**Adjustment of biaxial strain in the (0001) plane to obtain a given strain normal to the plane in C (R-3m)**

This section determines the biaxial strain in the (0001) plane at which the strain normal to the plane of C (R-3m) reaches 0.390 %, within 0.080 %. The question is answered by calculations with LDA in SIESTA 5.4.2. Only the settings -2, -1, +1 and +2 % are accessible to calculation.

The search begins at -2 %, where the result is -0.743 %.
A result below the target at the outermost setting leaves only one direction open for the search. The calculation proceeds to +1 %, which gives 0.393 %.
The target is thereby reached within the tolerance, and the search closes after two runs.
Interpolation between the runs places the exact value of 0.390 % at about +0.99 %.